The search looks among 10 crystals of space group P2_1 for one with a band gap of 2.01 eV, within 0.10 eV. Each candidate is calculated in turn with PBEsol in VASP 6.6.1.

Earlier calculations provide the formation energy of all candidates. They are collected in the table below.

| candidate | formation energy (eV/atom) |
|---|---|
| Cs2HgCl4 | -1.4727 |
| Pt2Bi3As | -0.2582 |
| Cs2HgI4 | -1.2205 |
| Cs2HgBr4 | -1.3888 |
| Na5YSe2S2 | -1.2655 |
| CuAgPdSn | -0.2019 |
| ZnH4SN2 | -0.3731 |
| Mg2AlInP2O10 | -2.5279 |
| Ru2SiPb | 0.0647 |
| SnCO4 | -1.3105 |

Earlier results for crystals of space group P2_1 suggest a rule. A higher formation energy mostly comes with a smaller band gap. Candidates were chosen with this in mind.

First, Ru2SiPb is tried. It gives a band gap of 0.00 eV. This lies below the target. A lower formation energy is needed. Cs2HgI4 has -1.2205 eV/atom and gives 1.95 eV. This is the crystal that was looked for. No further crystals were checked.